The question is which biaxial strain in the (001) plane brings the Fermi velocity of Hf2NiRu (P4/mmm) to 3.98 ×10⁵ m/s, within 0.02 ×10⁵ m/s. It is answered with r2SCAN in GPAW. The crystal structures were relaxed with PBEsol before these calculations. The data set covers -1, 0, +1 and +2 % and no other settings.

The first run, at 0 %, gives 4.33 ×10⁵ m/s. The result is above the target. A second run at −1 % shows the direction. It gives 4.45 ×10⁵ m/s. Wrong direction. A run at +2 %, on the other side, gives 3.97 ×10⁵ m/s. The target is met within the tolerance. The search ends after three runs.